We look for the strain along [0001] under uniaxial stress that brings the transverse strain of ZnGeN2 (R3m) to 0.22 %, within 0.04 %, using PBEsol calculations in VASP 6.6.1. Runs are possible only at the following settings: -2, -1, +1 and +2 %.

Starting at +1 %, the result is -0.20 %. The result so far is too low. As a crystal that is stretched in one direction usually shrinks across it, the search moves to -2 %, which yields 0.45 %. Drawing a straight line through the last two results puts the target near -0.9 %. The run at -1 %, the nearest setting, gives 0.22 %. This lies within the tolerance of the target, so no further run is needed. Total: three runs.